### Cs2AgBiF6 (Fm-3m): finding the share of Cs replaced by Rb that gives a chosen volume per atom

Which share of Cs replaced by Rb brings the volume per atom of Cs2AgBiF6 (Fm-3m) to 20.035 Å³, within 0.030 Å³? Calculations with PBEsol, carried out in CP2K, settle this. Runs are possible at 0, 25, 50, 75 and 100 % and at no other setting.

The first run, at 75 %, gives 20.176 Å³. This is too high. One run does not show which way to go, so a second run follows at 50 %. It gives 20.336 Å³. The last two runs define a straight line. It meets the target at roughly 97 %, so the next run is at 100 %. The value is 20.037 Å³. The tolerance is satisfied. The search therefore ends.